Adjustment of biaxial strain in the (0001) plane to reach a set volume per atom for Zn3SeS2 (P3m1)

Calculations with PBEsol in GPAW 26.7.0 were used to find at which biaxial strain in the (0001) plane the volume per atom of Zn3SeS2 (P3m1) came to 20.460 Å³, within 0.040 Å³. The available settings were limited to -1, 0, +1 and +2 %, and no runs were made at other values.

The run at 0 % came first and gave 20.207 Å³. It was known that stretching a crystal usually gives it more volume. As the value was too low, +1 % was chosen next, and it gave 20.483 Å³. This met the tolerance, and the search stopped after two runs. Interpolation between the runs placed the exact value of 20.460 Å³ at roughly +0.92 %.